The task is to find the biaxial strain in the (001) plane that puts the band gap of Al4SbAs2P (Pmm2) at 1.37 eV, with a tolerance of 0.01 eV. We calculate with HSE06@PBE, using GPAW. The geometries come from an earlier relaxation with PBEsol, not from the method used for the values. The available settings are 0, +1, +2 and +3 %. There are no runs at any other setting.

Starting point: 0 %, which gives 1.34 eV. We started at one end of the settings and landed too low. So the search continues on the only side left, with +2 %, giving 1.41 eV. Draw a straight line through the last two points: it hits the target near +0.9 %. We take +1 %, the closest setting, and get 1.37 eV. That meets the target of 1.37 eV within the tolerance, which ends the search.